### Finding the biaxial strain in the (10-10) plane that gives LaCrGe3 (P6_3/mmc) the wanted density

The task is to find the biaxial strain in the (10-10) plane at which the density of LaCrGe3 (P6_3/mmc) reaches 7.208 g/cm³, within 0.030 g/cm³. We answer this with PBEsol calculations in GPAW. Runs can only be done at the following settings: -3, -1.5, 0, +1.5 and +3 %.

The first setting is 0 %, which gives 7.376 g/cm³. It helps to remember that stretching a crystal usually lowers its density. Our value is too high, so +3 % is the next setting on the right side, and it gives 7.056 g/cm³.

A straight line through the last two runs reaches the target at about +1.6 %. The nearest setting available is +1.5 %, which gives 7.215 g/cm³. This is within the tolerance of the target, so the search stops here.

All runs from this page are collected below, in the order in which they were done.

| strain (%) | density (g/cm³) |
|---|---|
| 0 | 7.376 |
| 3 | 7.056 |
| 1.5 | 7.215 |